**Adjustment of pressure to obtain a given volume per atom in PdTe2 (Pa-3)**

This section determines the pressure at which the volume per atom of PdTe2 (Pa-3) reaches 22.81 Å³, within 0.05 Å³. The question is answered by calculations with PBEsol in VASP. The set of permitted settings comprises 0, 1, 2, 3 and 4 GPa and nothing beyond these.

The search begins at 0 GPa, where the result is 23.69 Å³. It is known that pressure lowers the volume per atom. As the value at this stage is too high, the search proceeds to 1 GPa, which gives 23.44 Å³. Since the previous change was in the right direction but too small, the setting is advanced to 3 GPa, where the result is 22.99 Å³. The last two runs, joined by a straight line, indicate the target at roughly 3.8 GPa. The closest setting that can be used is 4 GPa, where the result is 22.78 Å³. The value falls within the accepted tolerance, which brings the search to an end after four runs.